## La2ScAl3O9 (Cmmm): mean nearest-neighbour distance as controlled by pressure

Target: a mean nearest-neighbour distance of 2.000 Å ± 0.001 Å for La2ScAl3O9 (Cmmm). The setting varied is pressure, and each run is a MACE-MPA-0+D3(BJ) calculation in MACE 0.3.16. The available settings are limited to 0, 2, 4 and 8 GPa.

Starting at 2 GPa, the value obtained is 1.995 Å.

It is known that pressure usually brings the atoms closer together. As the value at this point was too low, 0 GPa was chosen next and returned 2.000 Å. The value is accepted, being within the tolerance, and the search ends.